A search of crystals of space group P6_3/mmc that contain palladium for a specified volume per atom

Which of 10 crystals of space group P6_3/mmc that contain palladium has a volume per atom of 12.1 Å³, within 0.2 Å³? We calculated the volume per atom with PBEsol in Quantum ESPRESSO 7.5, one candidate at a time. For all candidates, the mean atomic mass is known in advance, as listed below.

| candidate | mean atomic mass (u) |
|---|---|
| PdIrGe | 124 |
| Pd | 106 |
| PdCN2 | 37 |
| PdGe | 90 |
| NiPdGe | 79 |
| Pd2Si | 80 |
| Ni3Pd | 71 |
| Pd2Ge | 95 |
| HfAlPd2 | 105 |
| NiPd3 | 94 |

Among crystals of space group P6_3/mmc that contain palladium, a higher mean atomic mass has mostly been found together with a larger volume per atom in earlier results, and the selection of candidates was guided accordingly.

1. The calculation for PdCN2, taken first, gives 11.0 Å³.
2. Since the result is too low, Ni3Pd, whose mean atomic mass is higher at 71 u, was calculated next, giving 11.6 Å³.
3. Fitting a straight line to the last two points, the target corresponds to a mean atomic mass near 99 u. Pd2Ge, at 95 u, is the nearest candidate left and yields 14.6 Å³.
4. Linear estimation from the two most recent results points to a mean atomic mass of about 75 u. Among the remaining crystals, NiPdGe, with 79 u, is closest and gave 13.2 Å³.

With the target set at 12.1 Å³, the search did not yield a matching crystal. The rule applied throughout, together with the results obtained, constrains the mean atomic mass of the wanted crystal to lie between 71 u and 79 u. None of the candidates not yet examined falls in this window, and the best approximation remains Ni3Pd, with 11.6 Å³.